# Selection of a crystal by Debye temperature from crystals that contain zinc

Among 15 crystals that contain zinc, the search looks for a Debye temperature of 276.9 K, allowing 10.0 K. Each candidate is calculated separately with PET-OMAD-S in UPET.

The candidates and their known mean atomic masses:

| candidate | structure | mean atomic mass (u) |
|---|---|---|
| ZnIn4P4S | R3m | 68.06 |
| SrZn2Cu3 | P6/mmm | 68.17 |
| ZnNi | P4/mmm | 62.04 |
| ZnHg3Se4 | P-43m | 122.88 |
| ZnPtGe2 | P-3m1 | 101.43 |
| Zn2CdHg3Se3S3 | P31m | 98.17 |
| ZnCdSe2 | Cm | 83.93 |
| Zn3CdSe4 | P3m1 | 78.05 |
| ZnBeS2 | R3m | 34.63 |
| Zn5SeS4 | Cm | 53.41 |
| ZnAlRe2Mo2 | Cm | 109.45 |
| K6ZnCdH10 | I-42m | 23.47 |
| Zn4PC4N7 | P1 | 27.41 |
| ZnGeN2 | R-3m | 41.51 |
| ZnSnAs2 | Ama2 | 83.48 |

Among crystals that contain zinc, a higher mean atomic mass has mostly gone with a lower Debye temperature in earlier results. The search uses this as a guide.

Run 1: Zn5SeS4, with a Debye temperature of 329.3 K. Since the value is above the target, the search moves to a higher mean atomic mass. ZnIn4P4S, at 68.06 u, yields 293.8 K. Fitting a straight line to the last two points places the target near a mean atomic mass of 75.03 u. Zn3CdSe4, with 78.05 u, is nearest among those left and yields 239.3 K. The last two results define a straight line that reaches the target at a mean atomic mass of about 71.16 u. The next candidate, SrZn2Cu3 (68.17 u), gives 289.4 K. After four runs, the search stops without a result. The target was 276.9 K. The results and the search rule place the mean atomic mass of the wanted crystal between 68.17 u and 78.05 u, and none of the remaining candidates has a mean atomic mass in this interval. The nearest value came from SrZn2Cu3, at 289.4 K.